My goal was a density of 6.447 g/cm³ for Zn2GeSnO6 (R3), within 0.007 g/cm³, by adjusting the strain along [0001] under uniaxial stress. I did the calculations in MACE 0.3.16 at the MACE-MPA-0+D3(BJ) level. I can't choose the setting freely. The runs can be done at -1.5, 0, +1.5 and +3 % and at no other values.

At -1.5 %, the first result was 6.589 g/cm³. The last result was too high, and since stretching a crystal usually lowers its density, 0 % was the sensible next setting. That run gave 6.540 g/cm³. A straight line through the last two runs reaches the target at about +2.8 %. The nearest setting I could use was +3 %, and it gave 6.445 g/cm³. This meets the target of 6.447 g/cm³ within the tolerance, and I ended the search after three runs.